We look for the crystal among 8 crystals of three elements whose density is 5.41 g/cm³, within 0.10 g/cm³, and calculate the density of one candidate at a time with PBE in VASP 6.6.1. We already know the mean atomic mass of every candidate and list it below.

| candidate | structure | mean atomic mass (u) |
|---|---|---|
| V3AlN4 | P4/mmm | 29.48 |
| LiAgC | P4/mmm | 42.27 |
| Sr2NbO2 | I4/mmm | 60.03 |
| Ge2BiO2 | P4mm | 77.25 |
| NaTi2B6 | Fm-3m | 20.40 |
| Ga3As2N | I-4m2 | 62.17 |
| Li2AlO | P-3m1 | 14.22 |
| Pb3TeSe2 | Imm2 | 151.19 |

The choice follows a trend from earlier results for crystals of three elements: those with a higher mean atomic mass mostly have a higher density.

The search starts with NaTi2B6, whose density comes out at 3.50 g/cm³. Since the value is too low, the search moves to Ga3As2N, whose mean atomic mass is higher at 62.17 u. Its result is 5.40 g/cm³. This matches the target of 5.41 g/cm³, and the search stops after two runs.